The aim is to find which of 15 films with (11-20) faces has an ionisation energy of 5.76 eV, within 0.10 eV, calculating one candidate at a time with TPSS in VASP. Before these calculations, all structures were relaxed with r2SCAN. Each candidate's band gap, taken from earlier calculations, appears in the following table.

| candidate | crystal structure | film | band gap (eV) |
|---|---|---|---|
| Cd2TeSe(11-20) | P3m1 | 4.4 Å | 2.38 |
| GeSn2Te2Se(11-20) | P3m1 | 8.5 Å | 0.83 |
| CdPbTeS(11-20) | R3m | 8.4 Å | 1.34 |
| LaSeF(11-20) | P6_3/mmc | 8.4 Å | 2.15 |
| AlGa2SbAs2(11-20) | P3m1 | 10.3 Å | 0.67 |
| TiSi3C4(11-20) | P3m1 | 7.8 Å | 0.84 |
| Cs2O(11-20) | R-3m | 18.6 Å | 1.00 |
| NaSnP(11-20) | P6_3mc | 5.9 Å | 1.07 |
| Al4GaSb5(11-20) | R3m | 8.7 Å | 0.80 |
| ScAlN2(11-20) | P3m1 | 10.0 Å | 2.30 |
| AlBN2(11-20) | P3m1 | 5.7 Å | 2.57 |
| K2PtC2(11-20) | P-3m1 | 7.6 Å | 0.40 |
| Ga2AsP(11-20) | R3m | 11.8 Å | 1.05 |
| Zn3SeS2(11-20) | P3m1 | 5.8 Å | 2.44 |
| SnPbTeSe(11-20) | R3m | 8.8 Å | 0.94 |

Guiding the choice is a rule from earlier results for films with (11-20) faces: a larger band gap mostly comes with a higher ionisation energy. The first candidate is AlGa2SbAs2(11-20), with an ionisation energy of 4.86 eV. Too low. Next is CdPbTeS(11-20), whose band gap of 1.34 eV is larger, with a result of 4.90 eV. The value lies below the target. A candidate with a larger band gap is needed. ScAlN2(11-20), at 2.30 eV, gives 4.15 eV. Contrary to the rule of thumb, the value for ScAlN2(11-20) lies further off, so band gap does not settle everything. The search goes on from here. Since the result is too low, Zn3SeS2(11-20) is chosen next for its larger band gap of 2.44 eV, and it gives 5.90 eV. Joining the last two results by a straight line gives a band gap of about 2.43 eV. Cd2TeSe(11-20), with 2.38 eV, is nearest among those left and yields 5.75 eV. Here the result is within the tolerance around the target 5.76 eV, so this is the crystal sought.